Out of 16 crystals that contain arsenic, we want the one with a band gap of 1.392 eV, within 0.060 eV. Candidates are calculated in turn with PBE+D3, using SIESTA. The atoms sit where a prior PBEsol relaxation put them.

The mean atomic mass of each candidate is already known and listed here.

| candidate | structure | mean atomic mass (u) |
|---|---|---|
| Ba2CaAs2 | Cmc2_1 | 92.9 |
| AlGa2AsP2 | P3m1 | 50.5 |
| Al8AsP7 | Cm | 31.7 |
| Al3Ga2SbAs4 | R3m | 64.2 |
| Al3In2As5 | Imm2 | 68.5 |
| In4AsP3 | R3m | 78.4 |
| GaInAs2 | P3m1 | 83.6 |
| Al5GaAs6 | Pmm2 | 54.5 |
| AlAs | wurtzite | 51.0 |
| Al2Ga3As5 | Cm | 63.8 |
| Al2GaAs2P | P1 | 50.8 |
| Ga3Sb2As | Cmc2_1 | 87.9 |
| AlGa2As2P | P1 | 57.9 |
| Al3In2As4P | Imm2 | 64.1 |
| Al3InAs2P2 | C2 | 50.9 |
| GaBSbAs | R3m | 69.3 |

We can use what is known for crystals that contain arsenic. In earlier results, those with a higher mean atomic mass mostly had a smaller band gap, so that is how we pick.

We start with AlGa2AsP2: 1.565 eV. Above the target, so a higher mean atomic mass is next: Al5GaAs6 with 54.5 u. Result: 1.513 eV. From the last two results, a straight line gives a mean atomic mass of about 63.8 u. Closest among the rest is Al2Ga3As5 at 63.8 u, which gives 1.127 eV. Drawing a line through the last two points, the target sits near a mean atomic mass of 57.4 u. AlGa2As2P comes closest with 57.9 u and gives 1.401 eV. With 1.401 eV, AlGa2As2P is within range of 1.392 eV. That took four runs.